In this search, the setting that changes is the strain along [001] under uniaxial stress, and the goal is a volume per atom of 10.597 Å³ for LiInO2 (I4_1/amd), within 0.010 Å³. All runs use LDA in VASP. It helps to keep in mind that the calculations cover just -2, -1, 0, +1 and +2 %, and nothing beyond these settings.

Starting at 0 %, the calculation returns 10.529 Å³. The value so far is too low. Since stretching a crystal usually gives it more volume, the next setting to try is +1 %, on the side this points to. It gives 10.593 Å³. With this, the target of 10.597 Å³ is met within the tolerance, and no further runs are needed.